The goal here is to find, among 9 crystals of space group P4_132, one with a density of 1.978 g/cm³, within 0.200 g/cm³. Candidates were calculated one after another with PBE in the unnamed code.

We already know the mean atomic mass for all candidates, as shown below.

```
candidate  mean atomic mass (u)
Cs                        132.9
Te                        127.6
MgO                        20.2
P                          31.0
Rb                         85.5
Li                          6.9
BP                         20.9
Si                         28.1
BiO3                       64.2
```

The choice is guided by earlier results for crystals of space group P4_132. In these, crystals with a higher mean atomic mass mostly also have a higher density.

First in line is Te. Its density is 5.947 g/cm³. Above the target, so the search turns to a lower mean atomic mass. For Si, with a mean atomic mass of 28.1 u, the result is 2.686 g/cm³. The result lies above the target. We therefore moved to a lower mean atomic mass and tried Li (6.9 u), which gives 0.522 g/cm³. Drawing a straight line through the two most recent results gives a mean atomic mass of roughly 21.2 u. Among those left, BP (20.9 u) is nearest, and its result is 1.841 g/cm³. That settles it. This crystal is the one looked for, after four runs in total.